# Thickness of a hydrogen-capped film with (110) faces needed for a chosen ionisation energy in SiC (zinc blende)

I want the thickness of a hydrogen-capped film with (110) faces at which the ionisation energy of SiC (zinc blende) reaches 5.04 eV, within 0.01 eV. I calculate it with revPBE in SIESTA. Before computing the values, I relaxed the structures with PBE. My choice is limited to 4.6, 7.7, 10.8 and 13.9 Å.

Starting point 7.7 Å. Result: 5.07 eV. That is above the target. I cannot yet tell the direction, so I run 13.9 Å as well. Result: 5.02 eV. The target sits between the results at 7.7 Å and 13.9 Å. So I run 10.8 Å. Result: 5.04 eV. This result is within the tolerance, so no further runs are needed.